The search concerns which of 10 crystals of space group I4/mcm has a density of 7.5 g/cm³ to within 0.3 g/cm³. Candidates are evaluated one by one using PBEsol in VASP 6.6.1. The mean atomic mass of each candidate, known beforehand, is listed below.

```
candidate  mean atomic mass (u)
RbAgF3                    50.07
In2Cu                     97.73
TiSn2                     95.10
Zr2Rh                     95.12
Hf2Rh                    153.30
Ti2Rh                     66.21
MnCdO3                    43.07
SrBe2N2                   26.73
ZnSnTe2                  109.82
CuBi2                    160.50
```

Candidates are selected on the basis that, for crystals of space group I4/mcm, earlier results mostly link a higher mean atomic mass with a higher density.

The first candidate, SrBe2N2, yields a density of 3.8 g/cm³.

The value falls short of the target, so a candidate with a higher mean atomic mass is chosen. For Zr2Rh (95.12 u), 8.2 g/cm³ is obtained.

A linear estimate from the last two results puts the target near a mean atomic mass of 84.24 u. The nearest remaining candidate, TiSn2, with 95.10 u, yields 7.3 g/cm³.

With this value, the target of 7.5 g/cm³ is reached, and this crystal was taken as the answer after three runs.